Problem: at which shear strain between [110] and [001] does the maximum zone-centre phonon frequency without LO shift of GaP (zinc blende) reach 360.0 cm⁻¹, to within 0.5 cm⁻¹? This is answered by calculations with PBE+D3(BJ) in SIESTA. We may carry out runs at 0, +1.5, +3 and +4.5 % and at no intermediate or additional settings.

A first calculation at +3 % yields 366.2 cm⁻¹.

Too high, but the direction cannot be judged from one point. A second run at +4.5 % gives 368.7 cm⁻¹.

A straight line through the last two runs reaches the target at about −0.7 %. The nearest available setting is 0 %, which gives 359.7 cm⁻¹.

The result agrees with the target of 360.0 cm⁻¹ within the tolerance, so no further runs are needed.